The aim is to find, among 12 crystals with the rock-salt structure, one with a melting point of 1293.0 K to within 70.0 K. Each candidate was calculated in turn with r2SCAN in VASP 6.6.1. A machine-learned potential gave a first melting point, which was then corrected to r2SCAN.

The Debye temperature of each candidate is already known from earlier calculations:

```
candidate  elastic Debye temperature (K)
YSe                               284.95
PbS                               234.80
MgSe                              402.77
CaSe                              346.29
SrS                               340.90
KF                                334.25
CaO                               678.03
MgS                               591.96
CaS                               475.78
AgBr                              145.19
KBr                               178.95
PbSe                              205.20
```

For crystals with the rock-salt structure, earlier results show that a higher Debye temperature mostly goes with a higher melting point. The choice of candidate follows this. The search starts with CaSe, giving 2503.3 K. Too high. A lower Debye temperature should help, so AgBr (145.19 K) comes next, giving 434.9 K. From the last two runs, a linear estimate points to a Debye temperature of about 228.62 K. PbS, with 234.80 K, is closest among the rest and yields 1327.6 K. That identifies the crystal sought, and no further candidates are needed.